For MoSe2 (single layer), the biaxial strain in its plane is sought at which the band gap equals 1.42 eV within 0.01 eV. All runs use PBEsol in VASP 6.6.1. Calculations are available only at the following settings: 0, +0.75, +1.5 and +2.25 %.

The search begins at 0 %, with a result of 1.58 eV. Too high a value at the very first setting, which lies at one end of the range, leaves settings on one side only. Of these, +0.75 % is tried next and gives 1.51 eV. A straight line through the last two runs reaches the target at about +1.71 %. The nearest available setting is +1.5 %, which gives 1.43 eV. With that, the result lies within the tolerance, and the search stops after three runs.

The table below gives every run in the sequence in which it was performed.

```
strain (%)  band gap (eV)
0                    1.58
0.75                 1.51
1.5                  1.43
```